Calculations with r2SCAN, performed in the unnamed code, were used to establish at which pressure the change in volume per atom of Zr2HfNb2N5 (R3m) came to −1.207 % within a tolerance of 0.200 %. Only the settings 4, 8, 12 and 16 GPa were accessible to the calculations.

The first run, at 16 GPa, gave −4.896 %. Because the opening run sat at an extreme of the range and its result fell short of the target, the search continued from the one side left open. Setting 8 GPa was tried next and yielded −2.605 %. A linear estimate from the last two runs placed the target near 3.1 GPa. The run was made at the closest available setting, 4 GPa, and gave −1.345 %. The value was within the tolerance, so the search concluded after three runs.

The table below lists each of these runs in the order in which it was performed.

| pressure (GPa) | change in volume (%) |
|---|---|
| 16 | −4.896 |
| 8 | −2.605 |
| 4 | −1.345 |